At which strain along [100] under uniaxial stress does the minimum direct gap of Ga2InP3 (Cm) come to 0.919 eV, to within 0.004 eV? Calculations with LDA in CP2K are used to find out. Settings other than 0, +0.75, +1.5 and +2.25 % cannot be run.

Run 1 at +0.75 % gives 1.003 eV. The value lies above the target. To fix the direction, a further run at 0 % is made. It gives 1.005 eV. Since the step increased the deviation, the setting is moved to the other side, to +1.5 %, giving 0.967 eV. The result moved toward the target without reaching it, so the setting is taken further to +2.25 %, giving 0.917 eV. The result is within the tolerance, so no further runs are needed. Total: four runs.

A complete list of the runs, in order of execution, follows.

```
strain (%)  minimum direct gap (eV)
0.75                          1.003
0                             1.005
1.5                           0.967
2.25                          0.917
```